## Which of the crystals that contain arsenic has the wanted minimum direct gap

This entry looks for a minimum direct gap of 0.60 eV, to within 0.09 eV, among 11 crystals that contain arsenic, calculating one candidate at a time with r2SCAN-L in VASP. For guidance, the table gives the known mean atomic mass of every candidate.

| candidate | mean atomic mass (u) |
|---|---|
| ZnSnAsP (R3m) | 72.50 |
| Al2InAs3 (P3m1) | 65.59 |
| Al2GaAs3 (P3m1) | 58.08 |
| BaAsH (R3m) | 71.09 |
| AlGa2InAs4 (P-42m) | 72.62 |
| B5SbAs4 (R3m) | 47.55 |
| Ga2CdGeAs4 (I-42m) | 78.02 |
| B5As4P (R3m) | 38.47 |
| AsNO (I2_12_12_1) | 34.98 |
| Cu3As (ReO3 type) | 66.39 |
| B2SbAs (Cm) | 54.58 |

For crystals that contain arsenic, past results show a higher mean atomic mass usually together with a smaller minimum direct gap. Candidates are picked accordingly.

The search starts with B5As4P, whose minimum direct gap comes out at 2.55 eV. The result lies above the target, so the search moves to a higher mean atomic mass. BaAsH, at 71.09 u, gives 1.34 eV. Above target, so the next pick is Ga2CdGeAs4, whose mean atomic mass, 78.02 u, is higher. Result: 0.20 eV. A linear estimate from the last two results places the target near a mean atomic mass of 75.59 u. The closest remaining candidate is AlGa2InAs4 (72.62 u), which gives 0.71 eV. Search closed without a result. The target was 0.60 eV, and from the completed runs and the search rule the mean atomic mass needed falls between 72.62 u and 78.02 u. For the candidates still untried, every mean atomic mass lies outside that range. AlGa2InAs4's result of 0.71 eV came closest.